This search sought the pressure giving NbVN2 (P3m1) a lattice parameter a of 3.1045 Å, within 0.0020 Å. All runs used r2SCAN with VASP 6.6.1. Runs were possible only at 0, 1.5, 3 and 6 GPa.

The first run, at 3 GPa, gave 3.0867 Å.

It is known that pressure usually shortens the lattice parameters. Because the current value was too low, 0 GPa was chosen next. It gave 3.1031 Å.

The tolerance was met at this point, and the search for 3.1045 Å was complete.